The question is which of 11 crystals of space group R3m that contain arsenic reaches a bulk modulus of 47.75 GPa, within 1.00 GPa. I compute the candidates one by one with PET-OMat-S in UPET. The table gives the volume per atom of each candidate, taken from earlier calculations.

| candidate | volume per atom (Å³) |
|---|---|
| Ga4SbAsP2 | 23.771 |
| Al5Ga3B2As10 | 21.725 |
| B4SbAsP2 | 13.907 |
| GaIn3SbAs3 | 29.741 |
| GaIn7Sb7As | 34.890 |
| Ga2In3As4P | 26.711 |
| Al3Ga4As7 | 23.690 |
| In4SbAsP2 | 29.629 |
| Al4SbAsP2 | 23.616 |
| Ga6InSb4As3 | 28.253 |
| In7As3P4 | 27.793 |

For crystals of space group R3m that contain arsenic, a larger volume per atom has mostly gone with a lower bulk modulus in earlier results, and this guided my choice. My first calculation is for B4SbAsP2 and gives 129.45 GPa. That is too high, so I take a crystal with a larger volume per atom next: In4SbAsP2, with 29.629 Å³. It gives 46.77 GPa. This crystal meets the target of 47.75 GPa, which ends the search.